## Selecting one of the crystals that contain scandium by its maximum zone-centre phonon frequency without LO shift

Which of 14 crystals that contain scandium has a maximum zone-centre phonon frequency without LO shift of 269.1 cm⁻¹, within 20.0 cm⁻¹? The maximum zone-centre phonon frequency without LO shift is calculated for one candidate at a time with PET-MAD-S 1.6+D3(BJ) in UPET. The table below summarises the mean nearest-neighbour distance for each candidate, taken from earlier calculations.

| candidate | structure | mean nearest-neighbour distance (Å) |
|---|---|---|
| MgScS2I | I-4m2 | 2.55 |
| Sc4GaN5 | C2/m | 2.19 |
| ScInN2 | I4_1/amd | 2.24 |
| Sc3AlN4 | Cmmm | 2.15 |
| YSc2AlN4 | P2/m | 2.20 |
| Lu2ScInN4 | R3m | 2.30 |
| Y2ScInN4 | I-4m2 | 2.31 |
| ScAl2F9 | P4/mmm | 1.84 |
| YScInN3 | I4mm | 2.25 |
| ScP | zinc blende | 2.55 |
| ScN | zinc blende | 2.10 |
| ScAs | zinc blende | 2.61 |
| ScAuCl4 | C2/m | 2.52 |
| Sc3InN4 | Cmmm | 2.24 |

In earlier results for crystals that contain scandium, those with a larger mean nearest-neighbour distance mostly had a lower maximum zone-centre phonon frequency without LO shift. This trend is used to decide which candidate to try next.

We start with ScP. Its maximum zone-centre phonon frequency without LO shift comes out as 330.2 cm⁻¹. The result lies above the target, which points to a larger mean nearest-neighbour distance. The next candidate is ScAs, with 2.61 Å, and it gives 256.3 cm⁻¹. The deviation is within the tolerance. The crystal sought has therefore been found after two runs.